Finding a crystal with a set band gap among crystals that contain arsenic

Which of 16 crystals that contain arsenic has a band gap of 4.6 eV, within 0.1 eV? The band gap is calculated with r2SCAN in the unnamed plane-wave code, one candidate at a time.

The table gives the known mean atomic mass of every candidate.

| candidate | mean atomic mass (u) |
|---|---|
| ZnCdAs4 (F222) | 79.58 |
| Al2Ga4As3P3 (C2) | 54.21 |
| BaCu2As2 (I4/mmm) | 82.85 |
| Ca3HfAs2C (P-6m2) | 65.80 |
| AsTe2 (CdI2 type) | 110.04 |
| LiAsO3 (R-3) | 25.97 |
| MgSiAsP (I2_12_12_1) | 39.57 |
| Al2GaIn2Sb4As (C2) | 91.53 |
| TaWMoAs3 (R3) | 114.25 |
| BeCdSi2As4 (I-4) | 59.66 |
| SrTiNiAs2 (I-4m2) | 68.80 |
| Ga2InAs3 (I-4m2) | 79.84 |
| Ca3NbAs2C (P-6m2) | 53.57 |
| Al5Ga6InSb9As3 (Cm) | 82.86 |
| Zr2BiAs3S12 (Pm) | 55.61 |
| Al3In2AsP4 (R3m) | 50.94 |

The mean atomic mass serves as a guide here, since earlier results for crystals that contain arsenic show that a higher mean atomic mass mostly comes with a smaller band gap.

The calculation for TaWMoAs3, the first candidate, yields 0.0 eV. The value falls short of the target, so the next candidate has a lower mean atomic mass. LiAsO3, at 25.97 u, gives 4.6 eV. That is the crystal sought. Search complete after two runs.